### A crystal with a given band gap among crystals that contain magnesium

Task: find which of 12 crystals that contain magnesium has a band gap of 4.171 eV within 0.100 eV, calculating the band gap with rSCAN in VASP for one candidate at a time. The geometries come from an earlier relaxation with PBE.

Known mean atomic mass of each candidate:

```
candidate           mean atomic mass (u)
La2MgO4 (I4/mmm)                   52.30
MgCo2CuN (P4/mmm)                  43.94
MgZnO2 (P3m1)                      30.42
Mg5ZnO6 (C2/m)                     23.57
MgZnO2 (R-3m)                      30.42
MgHg2Te2Se (I-4m2)                126.61
Mg3As2 (Ia-3)                      44.55
MgAu4Sn (F-43m)                   155.15
Mg5Se2S3 (R3m)                     37.56
Mg2GeSnO6 (R3)                     33.59
MgZnSeS (R3m)                      50.18
MgCu2Si2O6 (R-3)                   27.60
```

Guide: for crystals that contain magnesium, earlier results show a smaller band gap mostly where the mean atomic mass is higher.

The first run, for MgZnSeS, gives 0.980 eV. Too low. Next is Mg5ZnO6, whose mean atomic mass is lower (23.57 u). Result: 4.225 eV. So this crystal is the one sought.